The aim is to find the thickness of a film with (111) faces at which the band gap of Mg2C (antifluorite) comes to 1.18 eV, within 0.02 eV, using LDA calculations in CP2K. Calculations can be carried out only at the following settings: 9.4, 12.5, 15.7 and 18.8 Å.

Starting at 9.4 Å, the result is 0.86 eV. Because the opening run used the extreme setting and fell short of the target, the remaining options all lie on one side of it. Next in line is 12.5 Å, with a result of 0.97 eV. A run further on, at 15.7 Å, follows because the last step went the right way but stopped short. It gives 1.12 eV. The last step went the right way but not far enough, so the next run is at 18.8 Å, further on. It gives 1.18 eV. That result lies within the tolerance, so the search stops here after four runs.